To find the strain along [1-100] under uniaxial stress that brings the minimum direct gap of BN (P6_3/mmc) to 5.610 eV (within 0.005 eV), I ran a series of PBE0@PBE calculations with GPAW. Before these calculations, the structures had been relaxed with a different method, rVV10. The settings available are -1.5, -0.75, 0, +0.75 and +1.5 %. No other values can be run.

The run at 0 % is the starting point, and it yields 5.589 eV. This falls short of the target. To find out which way to move, the next run is at +0.75 %, and it comes out at 5.562 eV. From the last two results, a straight line hits the target at roughly -0.58 %. The nearest setting, -0.75 %, gives 5.609 eV. That meets the target within the tolerance, and the search ends here.